Among 10 crystals of three elements, we searched for one with a density of 3.420 g/cm³, within 0.200 g/cm³, calculating the density with SevenNet-l3i5 in SevenNet for one candidate at a time.

The mean atomic mass, already known for every candidate, is listed in the following table.

| candidate | structure | mean atomic mass (u) |
|---|---|---|
| CoNiPt2 | Cm | 126.9 |
| HfSnO3 | Pnma | 69.0 |
| NaBeAs | P6_3/mmc | 35.6 |
| K2Na3F5 | R-3m | 24.2 |
| Fe2CoNi | P2/m | 57.3 |
| TiPdSi | F222 | 60.8 |
| CdCoO3 | R-3 | 43.9 |
| AlBiO3 | R3 | 56.8 |
| ScInO3 | I4/mcm | 41.6 |
| NbMoN2 | P3m1 | 54.2 |

Previous results on crystals of three elements showed the mean atomic mass and the density mostly rising together, those with a higher mean atomic mass having a higher density. This guided the search. The search started with CoNiPt2 and obtained 15.697 g/cm³. To lower the result, we selected NaBeAs, whose mean atomic mass of 35.6 u was lower, and obtained 3.094 g/cm³. A linear estimate from the last two results indicated a mean atomic mass of about 38.0 u. The nearest remaining candidate, ScInO3 (41.6 u), yielded 5.313 g/cm³. The search terminated after three runs without identifying the wanted crystal. Its mean atomic mass was constrained by the results and the guiding rule to lie between 35.6 u and 41.6 u, yet the untried candidates all lay outside this range. The result closest to it was 3.094 g/cm³, obtained for NaBeAs.